Finding the right maximum gap near the Fermi level among point defects in crystals that contain vanadium

The task: among 9 point defects in crystals that contain vanadium, find one whose maximum gap near the Fermi level is 0.67 eV, within 0.03 eV. We run PBEsol in GPAW for one crystal at a time. The table below lists the change in volume per atom for every candidate, taken from earlier calculations.

| candidate | crystal structure | defect | change in volume (%) |
|---|---|---|---|
| RbVF3 | cubic perovskite | Sn-doped, cell of 40 atoms | 5.26 |
| Ta3VO10 | Pm | 10% F | 1.98 |
| VF2 | P4_2/mnm | C-doped, +0.5% biaxial strain in the (001) plane, cell of 24 atoms | −2.21 |
| VTl3Se4 | I-43m | 25% As | −6.41 |
| VInC2 | Cm | 11.1% Hf, +1.5% biaxial strain in the (11-20) plane | −0.40 |
| Li7VAs4 | C2/c | Te-doped, cell of 24 atoms | 3.20 |
| VGaC2 | R3m | W-doped, cell of 28 atoms | 1.00 |
| YVO4 | I4_1/amd | Ti-doped, cell of 36 atoms | 1.08 |
| VAlC2 | R3m | Pb-doped, cell of 28 atoms | 2.93 |

To choose, we use what earlier results show for point defects in crystals that contain vanadium. Those with a larger change in volume per atom mostly have a larger maximum gap near the Fermi level as well.

First candidate: Ta3VO10 with 10% F. Its maximum gap near the Fermi level is 1.28 eV. The result is too high. We move to a smaller change in volume per atom and take C-doped VF2 (−2.21 %). It gives 0.41 eV. Using a straight line through the last two results, we aim for a change in volume per atom near −0.96 %. The best match left is VInC2 with 11.1% Hf, at −0.40 %. It gives 0.66 eV. That is close enough to 0.67 eV. This crystal is the one we wanted.